Which of 11 crystals of three elements had a minimum direct gap of 2.77 eV, within 0.10 eV? To find out, we calculated the minimum direct gap of one candidate at a time, using mBJ in VASP. We did not relax the structures in this step. They had already been relaxed with r2SCAN. Before starting, we collected the known mean atomic mass of each candidate in a table.

```
candidate         mean atomic mass (u)
Al5GaN6 (P3m1)                      24
SnSiO4 (P2_1)                       35
ReTeS (F-43m)                      115
Pb2SeS (R-3m)                      131
SiSn3O8 (R-3)                       43
Ge3N2O3 (Cmc2_1)                    37
Cu5Ag3O4 (C2)                       59
ScGa3N4 (Pm)                        39
In4As3P (I-42m)                     89
NaMgAs (P4/nmm)                     41
Al3GaS6 (Cm)                        34
```

Our choice was guided by earlier results for crystals of three elements. In those, a higher mean atomic mass had mostly come with a smaller minimum direct gap.

As the first candidate we took Al5GaN6. The result was 4.27 eV. The last value was too high, so we looked for a higher mean atomic mass. With 59 u, Cu5Ag3O4 fit, and it gave 0.76 eV. Using a linear estimate from the last two results, we expected the target at a mean atomic mass of about 39 u. Among the remaining candidates, ScGa3N4 was nearest, at 39 u. It gave 3.44 eV. The last two results defined a straight line, which met the target at a mean atomic mass of about 44 u. We chose SiSn3O8 (43 u) as the closest match and obtained 2.75 eV. That was close enough, and we had found the crystal we were after.